At what share of In replaced by Sc does In2O3 (Pbcn) reach a lattice parameter b of 5.3412 Å, within 0.0080 Å? I worked it out with SCAN calculations in VASP. I can only run the calculations at 0, 25, 50, 75 and 100 %, so the answer has to come from one of those settings.

I started at 0 % and got 5.5079 Å. With the first run placed at one end of the range of settings and its result too high, all remaining candidates lie on a single side. Among them, 50 % comes next, and it gives 5.4221 Å. The straight line through the last two results hits the target around 97 %. The closest setting is 100 %, and that gives 5.3389 Å. That meets the target within the tolerance, after three runs.